## Search over strain along [100] under uniaxial stress for a target volume per atom of Fe2Co3Ni3 (Pmmm)

This search looked for the strain along [100] under uniaxial stress that brought the volume per atom of Fe2Co3Ni3 (Pmmm) to 10.971 Å³, within 0.005 Å³, using PET-OMat-S calculations in UPET. Runs were possible only at -2.4, -1.2, 0, +1.2 and +2.4 %.

A first run was made at 0 %, giving 10.992 Å³.

The value so far was too high. Since stretching a crystal usually gives it more volume, the next run used -1.2 %, which gave 10.968 Å³. The result matched the target of 10.971 Å³ within the tolerance, and no further runs were made.